Here the Fermi velocity of NiSi (Pmmn) should come out at 5.854 ×10⁵ m/s, within 0.005 ×10⁵ m/s. The unknown is the strain along [001] under uniaxial stress. We search for it with PBEsol runs in SIESTA. We can only run the calculations at -4.5, -3, -1.5 and 0 %.

We start at 0 %. The result is 5.750 ×10⁵ m/s. Starting at an extreme setting gave a value that was too low. Only one direction is now open. The next run uses -3 % and returns 5.825 ×10⁵ m/s. A straight line through the last two runs reaches the target at about -4.2 %. The nearest setting available is -4.5 %. It gives 5.851 ×10⁵ m/s. That is close enough to 5.854 ×10⁵ m/s. The search stops after three runs.

Here are all the runs from this section, listed in the order they were made.

| strain (%) | mean Fermi velocity (×10⁵ m/s) |
|---|---|
| 0 | 5.750 |
| -3 | 5.825 |
| -4.5 | 5.851 |